### Setting the volume per atom of SiO2 (P3_221) by varying the biaxial strain in the (0001) plane

We determine the biaxial strain in the (0001) plane at which SiO2 (P3_221) has a volume per atom of 12.108 Å³. The tolerance is 0.040 Å³. Calculations use SCAN+rVV10 as implemented in VASP. Calculations are available only at -2, -1, 0, +1 and +2 %.

Our first run uses 0 % and returns 12.305 Å³. The result to date is too high. The next step follows from the fact that stretching a crystal usually gives it more volume. Setting -1 % gives 12.094 Å³. It matches 12.108 Å³ within the tolerance. The search ends after two runs. Interpolating the runs, we estimate that -0.93 % would give exactly 12.108 Å³.